**Selecting from crystals that contain iridium by density of states near the Fermi level**

Using rSCAN in VASP, we calculate the density of states near the Fermi level of 14 crystals that contain iridium one by one until a value of 1.20 states/eV per atom, within 0.03 states/eV per atom, is found. The calculations start from structures that had been relaxed with r2SCAN.

For all candidates, the mean atomic mass is known in advance, as given in the following table.

```
candidate    structure  mean atomic mass (u)
IrO2          I4_1/amd                    75
TiIrSi4           Amm2                    59
PtIr7             Cmmm                   193
ZrNbIr2           Amm2                   142
Ni2Ir2SiGe3         Pm                    93
IrO2            rutile                    75
Ni2Ir3RuSi3       P3m1                    98
NiIr2        CdI2 type                   148
IrO2          fluorite                    75
Ir7Sb            Fm-3m                   183
TiCo2Ir         P4/mmm                    89
Ba2TaIrO6       P4/mmm                    74
Ir4SiGe3            Pm                   127
NiIr2             Immm                   148
```

For crystals that contain iridium, earlier results indicate that the density of states near the Fermi level is mostly higher when the mean atomic mass is higher. The search makes use of this.

Starting with IrO2 (I4_1/amd), we obtain a density of states near the Fermi level of 0.60 states/eV per atom. This is too low, so a crystal with a higher mean atomic mass comes next: NiIr2 (CdI2 type), whose mean atomic mass is 148 u. It gives 1.20 states/eV per atom. The search thus ends with this crystal, which meets the target within the tolerance.